## Selection of a crystal with a given elastic constant C44 from crystals of space group R3m

An elastic constant C44 of 117 GPa, to within 5 GPa, is sought among 12 crystals of space group R3m. One candidate at a time is calculated with PET-MAD-S 1.6 in UPET 0.3.1. For each candidate, the volume per atom from earlier calculations is given in the table below.

```
candidate       volume per atom (Å³)
MgHgTeSe                      31.115
Ag3Pd3Sn2                     17.299
Ti4TaC2N3                     10.024
CsRbSI3Br3                    37.467
Al7As5P2                      22.220
Al5Sb2As2P                    24.949
In7P3N4                       19.489
Cs3RbLi2In2I12                41.173
GaInBiSb                      33.655
Si6Ge7Sn                      22.369
AlB4P5                        13.124
AlGa5InSb7                    29.836
```

Earlier results for crystals of space group R3m show that a larger volume per atom mostly goes with a lower elastic constant C44. This is used to guide the choice of candidates.

For Cs3RbLi2In2I12, the first candidate, an elastic constant C44 of 4 GPa is calculated. Too low a value calls for a smaller volume per atom, and In7P3N4, with 19.489 Å³, is calculated next, yielding 33 GPa. As the value lies below the target, Ti4TaC2N3 is selected, having a smaller volume per atom of 10.024 Å³. It gives 189 GPa. A straight line through the last two results puts the target at a volume per atom of about 14.392 Å³. Of the remaining candidates, AlB4P5 comes nearest (13.124 Å³) and gives 92 GPa. On the basis of the results obtained and the rule by which the search was guided, the wanted crystal is expected to have a volume per atom between 10.024 Å³ and 13.124 Å³. No untried candidate falls within this range, and the search is therefore closed without a match. The closest result, 92 GPa, was obtained for AlB4P5.